# Picking out one of the crystals of four elements by its maximum zone-centre phonon frequency without LO shift

Which of 13 crystals of four elements has a maximum zone-centre phonon frequency without LO shift of 763 cm⁻¹, within 20 cm⁻¹? To find out, we calculate the maximum zone-centre phonon frequency without LO shift with MACE-MPA-0 in MACE 0.3.16, one candidate at a time. We begin with what earlier calculations tell us: the mean nearest-neighbour distance of every candidate, shown in the table below.

```
candidate   structure  mean nearest-neighbour distance (Å)
ZrRuPb2O6         R3m                                 2.14
BaMgCd2O4      P4/mmm                                 2.30
Y2TaNbO8           C2                                 1.98
KLaTiO4        P4/nmm                                 2.13
Co2Ni4PdPt       Pmmm                                 2.58
HfFeCoNi         Pmm2                                 2.59
B4SbAsP2           Cm                                 2.03
LaYTi2O6       P4/mmm                                 2.12
Al3In3P4N2       P3m1                                 2.25
LaZn2SbO6         R-3                                 2.06
Ti4AlInC2       P-6m2                                 2.33
Ca2LiBiO4      P4/mmm                                 2.23
AlGa2Sb2As       Imm2                                 2.59
```

A useful guide here comes from earlier results for crystals of four elements. In these, a larger mean nearest-neighbour distance is mostly found together with a lower maximum zone-centre phonon frequency without LO shift, and we chose candidates accordingly.

We start with LaZn2SbO6. Its maximum zone-centre phonon frequency without LO shift is 638 cm⁻¹.

Since we are below the target, we look for a smaller mean nearest-neighbour distance. For Y2TaNbO8 it is 1.98 Å, and the result is 774 cm⁻¹.

So this is the crystal that was sought, and the search ends at this point.